This entry tracks the search for the biaxial strain in the (0001) plane that brings the maximum zone-centre phonon frequency without LO shift of GaAlN2 (P3m1) to 827.0 cm⁻¹, within 3.0 cm⁻¹, using PBEsol calculations in the unnamed code. Keep in mind that results exist only at -3, -1.5, 0, +1.5 and +3 %.

The search begins at 0 %, with a result of 818.1 cm⁻¹. The target is higher than that, but one point isn't enough to know which way to go. A run at +1.5 % gives 804.3 cm⁻¹. A straight line through the last two runs reaches the target at about -1.0 %. The nearest available setting is -1.5 %, which gives 834.0 cm⁻¹. Between the neighbouring settings -1.5 % and 0 % the result passes the target of 827.0 cm⁻¹, but both miss it by more than the tolerance. So no setting fits. The closest one is -1.5 %, with 834.0 cm⁻¹, and a straight line between the two results crosses the target at about -0.8 %.